**A search among crystals that contain bromine for a chosen band gap**

Goal: a band gap of 6.73 eV, to within 0.20 eV. The candidates are 11 crystals that contain bromine. G0W0@PBEsol calculations in VASP 6.6.1 are run for one at a time. The geometry was not relaxed here. That step used PBEsol beforehand. The table lists the known mean atomic mass of each candidate:

| candidate | mean atomic mass (u) |
|---|---|
| KBr (zinc blende) | 60 |
| KBr (CsCl type) | 60 |
| NaLi3Br4 (Pm-3m) | 45 |
| KBr (rock salt) | 60 |
| Sc2BiBrO4 (P4/mmm) | 55 |
| CsRbSnBr6 (F-43m) | 91 |
| NaBr (rock salt) | 51 |
| LiBr (rock salt) | 43 |
| CsPbBr3 (cubic perovskite) | 116 |
| Li2BrCl (P3m1) | 32 |
| CsGeBr3 (R3m) | 89 |

We can use a trend here. Earlier results for crystals that contain bromine show that the band gap is mostly smaller where the mean atomic mass is higher. This points to the next candidate.

The first candidate is NaLi3Br4. Its band gap comes out at 6.96 eV.

That is too high. So a crystal with a higher mean atomic mass comes next: NaBr, whose mean atomic mass is 51 u. It gives 6.65 eV.

This is within the tolerance. It is the crystal we were looking for.